The aim is to find the pressure at which the lattice parameter c of ZrSi2PbO8 (Pmmm) reaches 6.60 Å, within 0.01 Å. This is determined by a series of PBE calculations in Quantum ESPRESSO 7.5. Calculations are available only at the following settings: 0, 2.5, 5, 7.5 and 10 GPa.

A first calculation is made at 0 GPa and returns 6.73 Å. So far the value is too high. It is known that pressure usually shortens the lattice parameters. The search therefore moves to 2.5 GPa, and the result is 6.69 Å. A straight line through the last two results reaches the target at about 8.1 GPa. The nearest available setting, 7.5 GPa, gives 6.61 Å. The result lies within the tolerance, so the search is concluded.